## Which biaxial strain in the (0001) plane gives GaN (wurtzite) the wanted band gap

I want to know at which biaxial strain in the (0001) plane the band gap of GaN (wurtzite) reaches 1.73 eV, within 0.01 eV. I answer this with PBEsol calculations in Quantum ESPRESSO 7.5. The available runs cover -1.5, -0.75, 0, +0.75 and +1.5 % and nothing in between.

The run at 0 % comes out at 1.90 eV. Since the result is too high and one point gives no direction, I add a run at -1.5 %. It gives 1.94 eV. Wrong direction. At +0.75 %, on the other side, the result is 1.84 eV. That moved toward the target without reaching it. Next is +1.5 %, further on, which gives 1.73 eV. This lies close enough to the target of 1.73 eV, and I stopped after four runs.